The mean nearest-neighbour distance of PbS (rock salt) was calculated with GPAW at the PBE level for several values of the pressure, until a value of 2.93 Å was reached within 0.01 Å. The search is limited to the values 0, 1.5, 3 and 4.5 GPa, at which calculations can be performed.

At 0 GPa, a value of 3.00 Å was obtained. The value obtained so far was too high. Since pressure usually brings the atoms closer together, the search moved to 1.5 GPa, which gave 2.97 Å. A straight line through the last two runs reaches the target at about 3.5 GPa. The nearest available setting, 3 GPa, gave 2.95 Å. A linear estimate based on the last two results places the target near 4.5 GPa. The closest available setting is 4.5 GPa, at which 2.93 Å was obtained. The target is thus reached at 4.5 GPa, with 2.93 Å, after four runs in total.